We wish to determine the strain along [0001] under uniaxial stress that brings the density of SnBiSbSe4 (R3m) to 6.66 g/cm³, to within 0.01 g/cm³. The calculations are made in VASP with r2SCAN. Only the settings -2, -1, 0, +1 and +2 % are available for the calculations.

The first run, at 0 %, gives 6.64 g/cm³. The current value is too low. From physics we expect the following: stretching a crystal usually lowers its density. Following this, we continue with −2 % and obtain 6.69 g/cm³. Assuming a straight line through the two most recent points, we expect the target at about −0.8 %. The run at −1 %, the nearest available setting, gives 6.66 g/cm³. Since this value is close enough to the target of 6.66 g/cm³, the search is complete. It took three runs.